The task is to find the biaxial strain in the (001) plane at which the mean nearest-neighbour distance of LaNi2 (cubic Laves) reaches 2.72 Å, within 0.01 Å. Each run is a PBE calculation in the unnamed code. The workflow accepts -4.5, -3, -1.5 and 0 % as settings and no others.

A first calculation at 0 % gives 2.76 Å. The current value is too high. Since stretching a crystal usually moves its atoms apart, the next run uses -1.5 %, which gives 2.72 Å. This is within the tolerance of the target, and the search ends after two runs.